Which of 10 films that contain germanium has an electron affinity of 4.24 eV, within 0.08 eV? We answer this by calculating the electron affinity with PBE in VASP, one candidate after the other. We start from the mean nearest-neighbour distance of the candidates, taken from earlier calculations and collected in the table below.

```
candidate          crystal structure                   film  mean nearest-neighbour distance (Å)
GeO2(100)                     rutile                  9.0 Å                               1.8717
Zr2Pt2SiGe(11-20)                R3m                  8.7 Å                               2.5745
Si2GeN4(100)                  P2_1/m                 13.5 Å                               1.7399
Ge15P2N18(0001)                    –  8 Å, P at the surface                               1.8396
MgGeN2(010)                   Pna2_1                 13.3 Å                               1.9017
ZrGeTe4(110)                  Cmc2_1                 11.5 Å                               2.7473
MgGeP2(110)                    I-42d                  6.2 Å                               2.3508
RuGeS(100)                    Pmn2_1                  7.4 Å                               2.3426
Si4GeC(010)                       Cm                  3.6 Å                               1.9890
Ge3N4(0001)                   P6_3/m                  6.2 Å                               1.7962
```

In earlier results for films that contain germanium, the electron affinity has mostly been smaller where the mean nearest-neighbour distance is larger, so the mean nearest-neighbour distance serves as a guide for picking candidates. For the first candidate, GeO2(100), the calculation gives 6.39 eV. Since the value is too high, we pick ZrGeTe4(110), whose mean nearest-neighbour distance is larger at 2.7473 Å. The calculation gives 4.25 eV. This crystal therefore meets the target of 4.24 eV, and the search is complete after two runs.